We seek, among 13 crystals that contain selenium, a crystal with a minimum direct gap of 0.9 eV. A deviation of 0.1 eV is accepted. Each candidate is calculated separately with TPSS, using VASP. Each structure had first been relaxed with a different method, PBEsol.

We already know the mean atomic mass of all candidates. It is listed below.

| candidate | structure | mean atomic mass (u) |
|---|---|---|
| FeSeS | Pmn2_1 | 55.6 |
| Zn4HgSe2S3 | Cm | 71.6 |
| MgZnSeS | P3m1 | 50.2 |
| Pb3SeS2 | P-3m1 | 127.4 |
| BeCdSeS | R3m | 58.1 |
| Mg3Hg2SeS4 | R3m | 68.1 |
| Ga2CuAgSe4 | I-4 | 78.3 |
| Zn2BeSe3 | I-4m2 | 62.8 |
| K2VAgSe4 | Fddd | 69.1 |
| Zn2CdSe3 | I-4m2 | 80.0 |
| Pb2SeS | P4/mmm | 131.4 |
| In2CdSe4 | I-42m | 94.0 |
| La2SeO2 | P-3m1 | 77.8 |

Among crystals that contain selenium, a higher mean atomic mass mostly goes with a smaller minimum direct gap. We use this to guide the search. First, Pb2SeS is calculated. Its minimum direct gap is 0.2 eV. The result lies below the target. We therefore turn to a crystal with a lower mean atomic mass: Pb3SeS2, at 127.4 u. Its value is 0.3 eV. This is too low. The next candidate should have a lower mean atomic mass. We take In2CdSe4, with a mean atomic mass of 94.0 u. It gives 0.9 eV. With this result the target is met. The search ends here.